Our question is this: which pressure brings the lattice parameter c of B6P (R-3m) to 11.8534 Å, to within 0.0070 Å? To find out, we run calculations with PBE in VASP. One practical point before we go on: calculations can be done only at 0, 1.5, 3 and 6 GPa.

For a start, we try 1.5 GPa, which gives 11.8186 Å.

So far the value is too low. Here some physics helps: pressure usually shortens the lattice parameters. Following that, we try 0 GPa and get 11.8525 Å.

This falls within the tolerance, so the search is finished.